### A search through crystals of space group I4mm for a wanted value of longitudinal speed of sound

Calculations with PET-OMat-S in UPET, one candidate at a time, are used to find which of 15 crystals of space group I4mm has a longitudinal speed of sound of 8.0 km/s, within 0.1 km/s. We already know the mean atomic mass of all candidates:

\begin{tabular}{lr}
\hline
candidate & mean atomic mass (u) \\
\hline
NiIrRu & 117 \\
Cu2AuPdSn2 & 111 \\
GaFeMo & 74 \\
VAlMo & 58 \\
Al3InCo2Ni2 & 54 \\
CoRhRu & 88 \\
Ta2V2Si4As3P & 69 \\
HfTiSnN3 & 65 \\
ZrTiNbN3 & 46 \\
CoNiPtSi6 & 53 \\
BaAl3Cu & 56 \\
Ti3CrMoN5 & 36 \\
Fe2CoPd2 & 77 \\
Ti2NbCN2 & 38 \\
MnAl4FeMo6 & 66 \\
\hline
\end{tabular}

We can be guided by a trend seen before in crystals of space group I4mm: those with a higher mean atomic mass mostly have a lower longitudinal speed of sound.

1. Starting with NiIrRu, we find a longitudinal speed of sound of 5.6 km/s.
2. We are below the target, so we move to GaFeMo, with a lower mean atomic mass of 74 u. Its result is 5.8 km/s.
3. Since the value is too low, we look for a lower mean atomic mass. Ti3CrMoN5, at 36 u, gives 8.0 km/s.

Since this crystal meets the target, the search is finished after three runs.